**CsH (rock salt): finding the share of Cs replaced by Rb that gives a chosen electronic permittivity**

Which share of Cs replaced by Rb brings the electronic permittivity of CsH (rock salt) to 2.96, within 0.02? Calculations with PBEsol, carried out in VASP, settle this. Runs are possible at 0, 25, 50, 75 and 100 % and at no other setting.

At 25 %, the calculation yields 3.21. With the value above the target, a probe at 75 % follows. It returns 3.05. The value moved toward the target without reaching it. We therefore go on to 100 %, which yields 2.96. The result falls within the tolerance around the target. The search is complete after three runs.